The electron affinity of films with (11-20) faces that contain oxygen and the choice of a candidate

Here the task is to find, among 10 films with (11-20) faces that contain oxygen, a crystal with an electron affinity of 3.90 eV, within 0.10 eV. The electron affinity is calculated in SIESTA 5.4.2 with PBEsol, candidate by candidate.

The table below lists the band gap of each candidate, taken from calculations made earlier.

| candidate | crystal structure | film | band gap (eV) |
|---|---|---|---|
| InCuO2(11-20) | P3m1 | 3.5 Å | 0.7 |
| LiAlO2(11-20) | R-3m | 7.0 Å | 3.2 |
| Li2NbBiO6(11-20) | R-3 | 7.8 Å | 0.9 |
| CaHfO2F2(11-20) | R3m | 7.4 Å | 4.4 |
| BaNiO3(11-20) | P6_3mc | 5.6 Å | 0.8 |
| RbBrO3(11-20) | R3m | 12.3 Å | 3.5 |
| LaYO3(11-20) | P-3m1 | 3.8 Å | 3.2 |
| TaAgO3(11-20) | R-3c | 5.5 Å | 2.3 |
| La2LuYO6(11-20) | P3m1 | 7.5 Å | 3.3 |
| Al2O3(11-20) | R-3 | 4.8 Å | 3.4 |

The choice of candidates rests on earlier results for films with (11-20) faces that contain oxygen: in these, a larger band gap usually comes with a smaller electron affinity.

1. The first candidate is CaHfO2F2(11-20), whose electron affinity comes out as 1.17 eV.
2. Since the value is too low, LiAlO2(11-20) is chosen next for its smaller band gap of 3.2 eV. It yields 2.44 eV.
3. To raise the value, a crystal with a smaller band gap is needed. TaAgO3(11-20), with 2.3 eV, gives 3.38 eV.
4. The result is too low. The next candidate therefore has a smaller band gap: Li2NbBiO6(11-20), at 0.9 eV, which gives 6.05 eV.

After four runs, the search closes without a crystal of the required kind. The rule applied throughout, together with the values obtained, points to a band gap between 0.9 eV and 2.3 eV, yet no remaining candidate lies in that range. Of the computed crystals, TaAgO3(11-20) comes nearest, with 3.38 eV.